At which strain along [100] under uniaxial stress does the minimum direct gap of Na2NiO2 (Immm) reach 1.158 eV, within 0.004 eV? I ran PBE calculations in FLEUR to find out. These runs start from structures that PBEsol had already relaxed. For this check, the available settings are 0, +1, +2 and +3 %, so the answer has to come from one of those.

At 0 % the result is 1.189 eV. First run: an extreme setting, and the value is too high. There is nothing further out in that direction, so the search moves the other way. +2 % gives 1.149 eV.

The target lies between the results at 0 % and +2 %, so next is +1 %, between them. It gives 1.171 eV. The target of 1.158 eV lies between the results for +1 % and +2 %, which are neighbouring settings, but neither result is within the tolerance. The closest is +2 %, with 1.149 eV. A straight line between the two results reaches the target at about +1.6 %.